# Screening crystals of space group P3m1 by their effective hole mass

Which of 9 crystals of space group P3m1 has an effective hole mass of 1.97 mₑ, within 0.07 mₑ? To find out, the effective hole mass is calculated for one candidate at a time with PBE in FLEUR.

The band gap of every candidate is already known from earlier calculations, as the following table shows.

| candidate | band gap (eV) |
|---|---|
| BeCdSeS | 1.02 |
| Al2B2AsPN2 | 0.39 |
| LaScO3 | 3.48 |
| Mg3Se2S | 2.59 |
| YScN2 | 1.36 |
| La2YScO6 | 3.50 |
| Al4As3P | 1.65 |
| Zn2SeS | 1.39 |
| ZrHfGeO6 | 2.01 |

Earlier results for crystals of space group P3m1 show that those with a larger band gap mostly have a larger effective hole mass as well. This trend guides the choice of which candidate to try next.

Taking BeCdSeS first, we obtain 0.37 mₑ. Being below the target, the result points toward a larger band gap, so we calculate La2YScO6 (3.50 eV) and find 2.64 mₑ. A linear estimate from the last two results places the target at a band gap of roughly 2.77 eV. Among those left, Mg3Se2S, with 2.59 eV, is nearest, and its result is 0.59 mₑ. A straight line through the last two results puts the target at a band gap of about 3.20 eV. Of the candidates left, LaScO3 comes nearest, at 3.48 eV, and it gives 1.95 mₑ. This crystal is therefore the one the search was looking for.